### Search over biaxial strain in the (0001) plane for a target density of ZrHf2TiSe8 (P-3m1)

For ZrHf2TiSe8 (P-3m1), the biaxial strain in the (0001) plane is sought at which the density equals 6.53 g/cm³ to within 0.02 g/cm³. The runs were made in GPAW 26.7.0 with r2SCAN+D3(BJ). The runs are limited to -2.4, -1.2, 0, +1.2 and +2.4 %, and no other settings can be calculated.

A first run was made at +1.2 %, giving 6.28 g/cm³. The value obtained so far is too low. Since stretching a crystal usually lowers its density, the next run is made with 0 %, which gives 6.40 g/cm³. The linear estimate based on the last two runs is about −1.3 %. Since −1.2 % is the nearest available setting, it was chosen, giving 6.52 g/cm³. This agrees with the target of 6.53 g/cm³ within the tolerance. The search is therefore completed, after three runs.